Which of 9 sheets that contain sulfur has an effective hole mass of 0.773 mₑ, within 0.070 mₑ? To find out, the effective hole mass is calculated with LDA in VASP, one candidate at a time. Before these calculations, the crystal structures had been relaxed with a different method, PBE+D3(BJ).

For every candidate, the band gap is known from previous calculations, as the following table shows.

```
candidate          form  band gap (eV)
As4Se3S3       2 layers           0.77
W3Se2S4    single layer           1.84
WMoSe3S    single layer           1.53
GaS        single layer           2.41
ZrSnSe3S       2 layers           0.52
GaInSeS        3 layers           0.79
Zr2PtSnS8      2 layers           1.02
HfPtSe3S       2 layers           0.43
W2SeS3         3 layers           0.91
```

Among sheets that contain sulfur, the band gap and the effective hole mass tend to rise together in earlier results, so a larger band gap points to a larger effective hole mass. This helps decide where to look. The search starts with ZrSnSe3S, which gives 0.281 mₑ. The result falls short, which calls for a crystal with a larger band gap. The choice falls on W2SeS3, at 0.91 eV, and the calculation gives 0.776 mₑ. W2SeS3 delivers 0.776 mₑ, within range of 0.773 mₑ, which brings the search to an end.